Which pressure gives Co4RuSi10 (C2/m) a lattice parameter b of 3.7948 Å, to within 0.0020 Å? Runs with WC in SIESTA settle the question. For this task, you pick your runs from 0, 2, 4 and 8 GPa and from nothing else.

The first run, at 0 GPa, gives 3.8062 Å.

So far the result is too high. We know that pressure usually shortens the lattice parameters. This tells us which side to search, and the next run uses 4 GPa, which gives 3.7862 Å.

The last two runs, joined by a straight line, suggest about 2.3 GPa. The closest available choice is 2 GPa, and it yields 3.7961 Å.

This lies within the tolerance, so the search stops.